Runs with PBE in VASP 6.6.1 determine at which strain along [100] under uniaxial stress the mean nearest-neighbour distance of InTlBi2F8 (Cm) equals 2.2967 Å, within 0.0004 Å. The search is limited to the settings -0.5, 0, +0.5 and +1 %.

At 0 %, the first calculation yields 2.2993 Å. The current result is too high, and stretching a crystal usually moves its atoms apart. The next run therefore uses -0.5 % and yields 2.2969 Å. The result matches the target of 2.2967 Å within the tolerance, and the search stops after two runs.